### Solving for the strain along the line at right angles to a shortest lattice vector under uniaxial stress at which GeBiSbTe4 (single layer) reaches a target minimum direct gap

The question is at which strain along the line at right angles to a shortest lattice vector under uniaxial stress the minimum direct gap of GeBiSbTe4 (single layer) reaches 0.768 eV. A tolerance of 0.010 eV is allowed. Calculations with PBE in VASP 6.6.1 answer it. The search is limited to the settings 0, +1, +2 and +4 %.

A run at 0 % comes first. It returns 0.980 eV. An extreme setting was tried first. The value there is too high. Only one direction is left open. Setting +2 % is run next. It yields 0.913 eV. The direction was right, the step too short. We go on to +4 %. The value is 0.769 eV. This is within the tolerance. The search ends.